Which pressure brings the band gap of AlN (wurtzite) to 5.391 eV, within 0.030 eV? Calculations with HSEsol, carried out in VASP, settle this. A separate relaxation with PBE supplied the crystal structures. Only the settings 0, 3, 6, 9 and 12 GPa can be computed.

Starting at 0 GPa, we obtain 5.333 eV. The opening run sat at one end of the range of settings. Its value is too low. This leaves only the settings on one side. The search continues with 6 GPa, which yields 5.603 eV.

The results at 0 GPa and 6 GPa bracket the target. A run at 3 GPa, which lies between them, yields 5.472 eV. The search ends without a setting that meets the tolerance. The target of 5.391 eV is bracketed by the results for 0 GPa and 3 GPa, which are neighbours. Of these, 0 GPa comes closest, with 5.333 eV. Between the two results, a straight line meets the target near 1.3 GPa.